### Searching crystals of space group I-4m2 for a given mean nearest-neighbour distance

Which of these 12 crystals of space group I-4m2 has a mean nearest-neighbour distance of 2.840 Å? We accept anything within 0.040 Å and check candidates one by one with r2SCAN calculations in GPAW. The mean atomic mass is known for each crystal on the list:

| candidate | mean atomic mass (u) |
|---|---|
| Al2GaSbAs2 | 66 |
| Ge4SnC | 70 |
| AgSbTeSe | 109 |
| AlGa2P3 | 43 |
| GeBi2Te4 | 143 |
| Ge5C | 63 |
| AlGa2N3 | 35 |
| AlGa2Sb3 | 89 |
| In2BSb2As | 93 |
| TlAuSe2 | 140 |
| YNbSi2O8 | 30 |
| AlGa2As3 | 65 |

Earlier results give a useful rule for crystals of space group I-4m2: where the mean atomic mass is higher, the mean nearest-neighbour distance is mostly larger as well. We let this guide the choice.

1. We start with YNbSi2O8, and its mean nearest-neighbour distance comes out as 1.722 Å.
2. With the value below the target, GeBi2Te4 is tried next for its higher mean atomic mass of 143 u. The result is 3.039 Å.
3. The result exceeds the target, so a lower mean atomic mass is needed. AgSbTeSe has 109 u and gives 2.860 Å.

This result is close enough to 2.840 Å, which makes it the crystal we were after.